We determine the biaxial strain in its plane at which TaS2 (single layer) has a mean nearest-neighbour distance of 2.4666 Å. The tolerance is 0.0020 Å. Calculations use PBE as implemented in Quantum ESPRESSO. Calculations are available only at -2, -1, 0, +1 and +2 %.

We start at 0 %. This gives 2.4823 Å. The result to date is too high. The next step follows from the fact that stretching a crystal usually moves its atoms apart. Setting −1 % gives 2.4739 Å. We draw a straight line through the last two results. It reaches the target at about −1.9 %. At −2 %, the nearest option, we obtain 2.4659 Å. This agrees with the target within the tolerance, and the search ends.